Target: an effective hole mass of 2.58 mₑ within 0.10 mₑ. Candidates: 15 crystals of 5 elements. Calculations: rVV10, the unnamed code, one at a time. For each candidate, the minimum direct gap is already available from earlier calculations:

```
candidate               minimum direct gap (eV)
H5C9SClO (P-1)                             1.24
PH2SeC8F3 (P-1)                            1.44
HgH4C3NCl2 (P-1)                           2.59
ScGeSnSbSe5 (P3m1)                         0.71
H2C9S2N2Cl2 (P-1)                          1.23
ZnH10C10N2F4 (P2_1/c)                      2.70
H3C4S2NO (P-1)                             1.10
TeH5C9ClO (P-1)                            0.83
PH2C8SF3 (P-1)                             1.62
AlGa2In3Se3S3 (Cm)                         0.39
PTeH2C8F3 (P-1)                            1.07
Ge2Pb2TeSe2S (Pm)                          0.49
W2Mo2Te5Se2S (Cm)                          0.86
H2C9S2I2N2 (P-1)                           1.38
SnH20Se2C8Cl4 (P2_1/c)                     2.26
```

Earlier results for crystals of 5 elements show that those with a larger minimum direct gap mostly have a larger effective hole mass. This guides the choice among the candidates.

First, ScGeSnSbSe5. Result: 0.47 mₑ. Too low, so a crystal with a larger minimum direct gap is next: PH2C8SF3, with minimum direct gap 1.62 eV. It gives 2.54 mₑ. This crystal is the one sought, and the search ends.